The aim is to find the strain along [001] under uniaxial stress at which the mean nearest-neighbour distance of Mn5Pt2Re (Amm2) comes to 2.420 Å, within 0.001 Å. Calculations with PBEsol in VASP 6.6.1 are used for this. Calculations are possible at -2.4, -1.6, -0.8 and 0 % and at no other settings.

The search begins at 0 %, with a result of 2.429 Å. As stretching a crystal usually moves its atoms apart, and the present result is too high, the setting −1.6 % lies on the appropriate side. Its run gives 2.420 Å. This value meets the tolerance, and no further runs are needed.